# Finding the right pressure for the density of ZrTi3Si2Ge2 (Pm)

The goal is to find the pressure at which the density of ZrTi3Si2Ge2 (Pm) comes to 6.00 g/cm³, give or take 0.03 g/cm³. The tool for this is PBE, run in CP2K. Runs were possible at a fixed set of values, namely 0, 4, 8, 12 and 16 GPa.

At 8 GPa, the first calculation yields 5.85 g/cm³. The value stands too low at this point. Because pressure raises the density, the right move is clear. The search goes to 12 GPa. There it finds 5.98 g/cm³. This meets the target closely enough, and the search ends.